Calculations with HSE06@PBE in GPAW were made for one candidate after another, to find among 13 crystals that contain arsenic one with a band gap of 0.44 eV within 0.10 eV. Before these calculations, all structures had been relaxed using rev-vdW-DF2.

Each candidate was listed with its mean atomic mass, which was known beforehand.

| candidate | structure | mean atomic mass (u) |
|---|---|---|
| WSiAs2O8 | Pm | 41 |
| AlBAs2 | Pmm2 | 47 |
| LiAsO2 | P4mm | 28 |
| MoSiAs2O8 | Pm | 33 |
| Ga2B2AsN3 | P-6m2 | 35 |
| GaB3AsN3 | Cm | 27 |
| Ge2SbAsS5 | P3m1 | 56 |
| Pb2AsI | Amm2 | 154 |
| AlB3As2N2 | Pmm2 | 30 |
| AsF5 | I4/m | 28 |
| AlB3As4 | Pmm2 | 45 |
| GaAsP2Se6 | P2_1 | 68 |
| AsN | Cmc2_1 | 44 |

Earlier results for crystals that contain arsenic had shown that those with a higher mean atomic mass mostly had a smaller band gap. This guided the choice of candidates. The search started with AlBAs2, for which the result was 0.89 eV. Since the value was above the target, the search moved to a higher mean atomic mass with GaAsP2Se6, at 68 u, which gave 1.15 eV. The result for GaAsP2Se6 moved away from the target, against the rule of thumb, so the mean atomic mass was not all that counted. The search went on. A result that high called for a higher mean atomic mass. The next candidate, Pb2AsI, with a mean atomic mass of 154 u, gave 0.50 eV. This crystal met the tolerance, and the search stopped after three runs.